This study seeks the biaxial strain in the (100) plane that brings the volume per atom of SrZrNi4P4 (C2/m) to 13.41 Å³, within 0.01 Å³, by means of PBEsol calculations with the unnamed plane-wave code. The set of settings at which runs were possible comprises -1.5, -1, -0.5 and 0 % and no others.

An initial calculation at 0 % yields 13.65 Å³. The current value is too high. As stretching a crystal usually gives it more volume, the appropriate next setting is -1 %, for which the calculation returned 13.50 Å³. A linear estimate based on the last two runs places the target near -1.60 %. The closest available setting is -1.5 %, which yields 13.42 Å³. The value thus meets the target of 13.41 Å³ within the stated tolerance, and the search ends here after three runs.